At which share of N replaced by C does the lattice parameter c of Ca2N (R-3m) come to 19.490 Å, within 0.006 Å? This is answered with r2SCAN in VASP. Values can be obtained at 0, 8.33, 14.29 and 25 %, but not in between.

The search starts at 0 %. This gives 19.307 Å. The opening run used the extreme setting at one end. Its result was too low. So the search moves inward to 14.29 %. This gives 19.479 Å.

This is closer, but still short of the target. The next run goes on to 25 %. It gives 19.493 Å. This is within the tolerance. The search ends here. By interpolation between the runs, 19.490 Å itself would lie at about 22.70 %.